The task is to find the strain along [100] under uniaxial stress at which Si3SnO8 (Cmmm) has a minimum direct gap of 5.25 eV, within 0.01 eV. The calculations are carried out with HSE06@PBE in GPAW. Before these calculations, all structures were relaxed using PBEsol. The set of available settings is limited to -1.2, 0, +1.2 and +2.4 %.

A first run at 0 % yields 5.39 eV. This lies above the target, and one point alone does not tell us which way to move. At −1.2 % we obtain 5.45 eV. A linear estimate from the last two runs puts the target at about +2.8 %. The nearest setting we can use is +2.4 %, giving 5.25 eV. That is within the tolerance, so the search finishes after three runs.